# Determination of the share of In replaced by Al at which InP (zinc blende) attains a target lattice parameter a

It was to be determined at which share of In replaced by Al the lattice parameter a of InP (zinc blende) comes to 5.66 Å within 0.02 Å. Calculations were performed with VASP at the PBEsol level. No runs can be carried out except at 0, 25, 50, 75 and 100 %.

The first run, at 75 %, gave 5.57 Å. The first value lies below the target. To establish which way to proceed, a second run was carried out at 50 %. The result was 5.67 Å. The tolerance is met, and the search is concluded with two runs in total.